Setting the biaxial strain in the (0001) plane to hit a target in-plane stress for SrMg2Sb2 (P-3m1)

To find the biaxial strain in the (0001) plane that gives SrMg2Sb2 (P-3m1) an in-plane stress of 1.6 GPa (within 0.2 GPa), I ran VASP with PBEsol at several settings. Keep in mind that the settings are limited to -2, -1, +1 and +2 %.

At +1 %, the result was 0.9 GPa. The value is too low. From physics, more stretching needs more tensile stress. So the next run uses +2 %. The result is 1.7 GPa. This lies within the tolerance of the target. The search took two runs.